For PbO (P4/nmm), we look for the uniaxial strain along x that brings the volume per atom to 20.05 Å³, allowing a deviation of 0.03 Å³, and we do so by running PBE+D3(BJ) calculations in the unnamed code. The only settings at which we can run the calculation are -3, -2.4, -1.8, -1.2, -0.6 and 0 %.

The search opens with a run at 0 %, which gives 20.32 Å³. We know that stretching a crystal usually gives it more volume. With the current value too high, this points us toward -0.6 %, and the run there gives 20.20 Å³.

The straight line through the two most recent runs crosses the target at about -1.35 %. Taking the closest available setting, -1.2 %, we find 20.07 Å³. Since this is within the tolerance of the target, the search ends at this point.